We search 11 sheets that contain tellurium for one with an interlayer binding energy of 0.3897 J/m² within 0.0090 J/m², calculating interlayer binding energy with rev-vdW-DF2 in VASP 6.6.1 for one candidate at a time.

For each candidate, the layer spacing is available from earlier calculations and is given in the table below.

| candidate | form | layer spacing (Å) |
|---|---|---|
| CoTe2 | parallel, Te over Co | 5.9641 |
| WTeSe | turned 180°, Se over a hollow | 6.9399 |
| HgPbTe2 | parallel, Te over Hg | 8.4815 |
| WTeS | parallel, S over W | 6.5927 |
| Sc2GeTe2Se2 | turned 180°, Se over Se | 14.1146 |
| SnSb2Te4 | turned 180°, Te over Te | 15.0629 |
| PbSb2Te4 | parallel, Te over Sb | 14.3478 |
| NbTeSe | parallel, Se over a hollow | 6.6665 |
| GeSb2Te3S | parallel, Te over Sb | 13.8723 |
| GeBi2Te4 | parallel, Te over Te | 15.2175 |
| VTe2 | parallel, Te over a hollow | 6.7782 |

The selection is guided by earlier results for sheets that contain tellurium: in these, the interlayer binding energy mostly falls as the layer spacing rises.

1. The first calculation, for HgPbTe2, yields 0.2643 J/m².
2. The last value lies below the target. Moving to a smaller layer spacing, CoTe2 (5.9641 Å) is calculated, and 0.5375 J/m² is obtained.
3. From a linear fit to the last two results, the target corresponds to a layer spacing near 7.3260 Å. WTeSe, at 6.9399 Å, is calculated next: 0.3212 J/m².
4. Linear estimate: layer spacing of about 6.6309 Å. Among the remaining candidates, NbTeSe (6.6665 Å) is nearest and yields 0.4163 J/m².
5. Since the result is too high, the next candidate has a larger layer spacing. VTe2, with 6.7782 Å, gives 0.3866 J/m².

VTe2 meets the target with 0.3866 J/m² (target 0.3897 J/m²), after five runs.